## Finding the biaxial strain in its plane at which GeBiSbTe4 (single layer) reaches a target film height

The target for GeBiSbTe4 (single layer) is a film height of 10.66 Å, within 0.02 Å. The setting to find is the biaxial strain in its plane, and PBEsol calculations in GPAW are used for it. The available settings are 0, +1.2, +2.4 and +3.6 %, and no others.

A first run at 0 % comes out at 11.03 Å.

Too high on the first run, at the edge of the range. Only one direction is left to search. With +2.4 %, the result is 10.79 Å.

A straight line through the last two runs reaches the target at about +3.7 %. The nearest available setting is +3.6 %, which gives 10.67 Å.

That matches 10.66 Å within the tolerance, so no more runs are needed.

Below is a summary of the runs, in the sequence they were carried out.

```json
[
  {"strain (%)": 0, "height (Å)": 11.03},
  {"strain (%)": 2.4, "height (Å)": 10.79},
  {"strain (%)": 3.6, "height (Å)": 10.67}
]
```